At what pressure does the mean nearest-neighbour distance of Ta2Nb3N5 (C2/m) come to 2.1549 Å, within 0.0007 Å? Calculations with r2SCAN in VASP answer this. The available settings are limited to 0, 2, 4 and 8 GPa.

At 0 GPa, the first calculation yields 2.1570 Å.

Our current value is too high, and pressure usually brings the atoms closer together. The search therefore moves to 4 GPa, which gives 2.1503 Å.

A linear estimate from the last two runs points to about 1.3 GPa. The nearest setting we can use is 2 GPa, and it gives 2.1537 Å.

Here the search finds no suitable setting. Neighbours 0 GPa and 2 GPa give results on either side of 2.1549 Å, and both are outside the tolerance. The best we can do is 2 GPa, at 2.1537 Å. Interpolating in a straight line between the two results, the target would be reached at about 1.3 GPa.